## Searching crystals that contain potassium for a target formation energy

Which of these 11 crystals that contain potassium reaches a formation energy of -2.40 eV/atom, to within 0.07 eV/atom? To find out, we run r2SCAN calculations in the unnamed plane-wave code, one crystal after another.

Here is the volume per atom for each candidate, as found in earlier calculations.

| candidate | structure | volume per atom (Å³) |
|---|---|---|
| K6MnCl8 | Fm-3m | 31.8 |
| KTl2Bi3S6 | C2/m | 27.3 |
| RbKSr6 | P-6m2 | 61.9 |
| CsKGe2I6 | R3m | 44.5 |
| KTi2FeO6 | P4/mmm | 11.2 |
| KMnCuCl6 | P312 | 26.3 |
| KSn2Cl5 | I4/mcm | 28.3 |
| Cs3KTl4O4 | P1 | 27.7 |
| CsK3Na4Se4 | P-43m | 34.3 |
| KLaHf2O6 | Pmm2 | 13.9 |
| Cs3K2AgSb2 | R-3m | 41.8 |

Earlier results for crystals that contain potassium show that those with a larger volume per atom mostly have a higher formation energy. This guides which candidate to try next.

1. Our first calculation is for K6MnCl8, with a result of -2.12 eV/atom.
2. The result is above the target. Next is Cs3KTl4O4, whose volume per atom is smaller at 27.7 Å³, and it comes out at -1.08 eV/atom.
3. The result for Cs3KTl4O4 moved away from the target, against the rule of thumb, so volume per atom is clearly not the only thing that matters. We need to come down, so we try KTi2FeO6, whose volume per atom of 11.2 Å³ is smaller. The calculation gives -2.36 eV/atom.

That matches -2.40 eV/atom within the tolerance, so this crystal is the one, found after three runs.